# Searching crystals that contain iridium for a target maximum lasting d-shell moment

Target: a maximum lasting d-shell moment of 0.11 μB, within 0.01 μB. The candidates are 12 crystals that contain iridium. Their maximum lasting d-shell moment is calculated one by one with PBEsol+DMFT in w2dynamics 1.1.5 on the bands of Quantum ESPRESSO 7.5. Relaxation of the structures was done first, with r2SCAN. DMFT describes the paramagnet at 600 K. The table below shows the maximum instantaneous d-shell moment for each candidate. These values come from earlier calculations.

```
candidate   structure  max. instantaneous moment of a d shell (μB)
Ir3Ru3W2        P-6m2                                         1.53
Ga4NiIr3        Im-3m                                         0.97
Al4CoIr2         R-3m                                         1.38
TiAlIrRu        F-43m                                         1.50
NiPd2IrSi4         Pm                                         0.97
IrRu3        P6_3/mmc                                         1.58
Ni4Ir5         I4/mmm                                         1.06
Al2RhIr       Heusler                                         1.13
Fe4Ni4Ir       I4/mmm                                         2.57
Ga4FeIr3        Im-3m                                         1.70
Ti3Ir           Pm-3n                                         1.63
IrRu          WC type                                         1.59
```

Earlier results for crystals that contain iridium show a trend. Those with a larger maximum instantaneous d-shell moment mostly have a larger maximum lasting d-shell moment. This guides the choice. The rule applies only to crystals that contain iridium. First candidate: TiAlIrRu. The calculation gives 0.01 μB. This lies below the target. The search moves to a larger maximum instantaneous d-shell moment. The candidate is IrRu3 (1.58 μB), and it gives 0.09 μB. That is too low. The next candidate has a larger maximum instantaneous d-shell moment. It is IrRu, with a maximum instantaneous d-shell moment of 1.59 μB. It gives 0.11 μB. That is the crystal looked for. No further candidates are needed.